Finding the share of Au replaced by W that gives Au (bcc) a chosen volume per atom

For Au (bcc), we look for the share of Au replaced by W at which the volume per atom comes to 15.72 Å³, within 0.06 Å³. Each run is a calculation with AM05 in SIESTA 5.4.2. Calculations are available only at the following settings: 0, 25, 50, 75 and 100 %.

At 75 %, the first calculation gives 16.03 Å³. The result is too high, but one run says nothing about the direction. A second run at 25 % gives 16.53 Å³. Since the last step went the wrong way, we switch to the other side. At 100 % the result is 15.69 Å³. With this, the target of 15.72 Å³ is met within the tolerance, and the search is complete.